Using rev-vdW-DF2 in VASP 6.6.1, we search for the pressure at which SiGePbC (P3m1) has a density of 6.76 g/cm³, to within 0.03 g/cm³. Calculations are available only at 0, 1.5, 3 and 6 GPa.

We begin at 3 GPa, which gives 6.83 g/cm³.

The value so far is too high. Since pressure raises the density, the next run used 1.5 GPa, which gave 6.67 g/cm³.

Neither 1.5 GPa nor 3 GPa reaches 6.76 g/cm³ within the tolerance, although the two neighbouring settings bracket it. A linear fit through both results gives about 2.3 GPa. The best available setting is 3 GPa, with 6.83 g/cm³.